To identify a crystal with a lattice parameter a of 4.3947 Å (tolerance 0.0400 Å) among 11 crystals of space group P3m1 that contain selenium, LDA calculations were run in CP2K 2026.2 for one candidate at a time.

Known values of the mean atomic mass for all candidates were as follows.

```
candidate  mean atomic mass (u)
Sc2TeSe                    74.1
Al4Se3S                    47.1
Ti3Se4S2                   58.2
Zn6Te5Se                   92.4
In4Se3S                    91.0
Y2CdSe4                    86.6
Cd4TeSeS2                  90.0
Ga4Se3S                    68.5
TiSeS                      53.0
Cd2TeSe                   107.8
GaTlSeS                    96.3
```

The choice was guided by earlier results for crystals of space group P3m1 that contain selenium, in which a higher mean atomic mass mostly went with a larger lattice parameter a. Starting with Ti3Se4S2, we obtained 3.4026 Å. The result was too low, so a crystal with a higher mean atomic mass was chosen next: Cd2TeSe, with a mean atomic mass of 107.8 u. It gave 4.4115 Å. This value agreed with the target of 4.3947 Å within the tolerance, and the crystal was taken as the one sought.